Problem: which of 13 crystals of two elements has a volume per atom of 14.0 Å³, within 0.7 Å³? We calculate the volume per atom one candidate at a time, with vdW-DF in VASP.

The following table lists the mean atomic mass of each candidate, which is known beforehand.

```
candidate            mean atomic mass (u)
MgO2 (Pa-3)                          18.8
InPd (CsCl type)                    110.6
GaAs (wurtzite)                      72.3
AlRu (CsCl type)                     64.0
BaS (rock salt)                      84.7
NiO (rock salt)                      37.3
TaN (NiAs type)                      97.5
Cu2O (Pn-3m)                         47.7
Au2Pb (cubic Laves)                 200.4
BN (R3m)                             12.4
NbRh (P4/mmm)                        97.9
CdS (wurtzite)                       72.2
GaAs (zinc blende)                   72.3
```

For crystals of two elements, earlier results link the mean atomic mass to the volume per atom. A higher mean atomic mass mostly comes with a larger volume per atom. The search follows this trend.

1. We start with NiO. The calculation gives 9.8 Å³.
2. We are below the target. We therefore move to a higher mean atomic mass. The candidate CdS has 72.2 u and gives 27.5 Å³.
3. We draw a straight line through the last two results. It reaches the target near a mean atomic mass of 45.6 u. The closest candidate left is Cu2O (47.7 u), which gives 14.1 Å³.

The tolerance is met. We have found the crystal after three runs.